Calculations with r2SCAN in the unnamed code are used to identify which of 11 crystals of space group P4/mmm that contain platinum has a maximum atomic spin moment of 3.433 μB, to within 0.040 μB. They are done one candidate at a time. Structural relaxation was carried out beforehand, with PBEsol.

For each candidate, the density of states near the Fermi level has already been calculated. These values are collected in the following table.

| candidate | DOS within 0.2 eV of the Fermi level (states/eV per atom) |
|---|---|
| Fe6AuPt | 0.954 |
| Fe5Pd4Pt | 0.575 |
| FeNi6Pt | 0.965 |
| CoNi6Pt | 1.065 |
| Fe6CuPt | 0.847 |
| Fe5Ni4Pt | 0.603 |
| FeNiPt2 | 0.556 |
| CoPt | 0.744 |
| Fe4CoPt5 | 0.586 |
| FeCoPt2 | 0.627 |
| Fe6AgPt | 0.958 |

Earlier results for crystals of space group P4/mmm that contain platinum show that those with a higher density of states near the Fermi level mostly have a smaller maximum atomic spin moment. This guides the choice of the next candidate.

The calculation for Fe4CoPt5, the first candidate, yields 3.219 μB.

This is too low, so a crystal with a lower density of states near the Fermi level is chosen next: FeNiPt2, with a density of states near the Fermi level of 0.556 states/eV per atom. It gives 3.451 μB.

This agrees with the target of 3.433 μB within the tolerance, which identifies the crystal sought after two runs.